For Hg2IBr (I4mm), we look for the biaxial strain in the (110) plane at which the maximum zone-centre phonon frequency without LO shift comes to 182 cm⁻¹, within 1 cm⁻¹. Each run is a calculation with PBEsol in VASP 6.6.1. Calculations are available only at the following settings: 0, +1, +2 and +3 %.

The search begins at 0 %, where the result is 195 cm⁻¹. Since the first run already sat at one end of the range of settings and its value was too high, the remaining candidates all lie on one side of it. Of these, +2 % comes next, and it gives 186 cm⁻¹. If we draw a straight line through the last two results, it meets the target near +2.9 %. We run at +3 %, the closest setting available, and obtain 182 cm⁻¹. This lies close enough to the target, and we stop here.

All the runs discussed so far appear in the table below, listed in the order they were done.

```
strain (%)  max. phonon at Γ, no LO shift (cm⁻¹)
0                                            195
2                                            186
3                                            182
```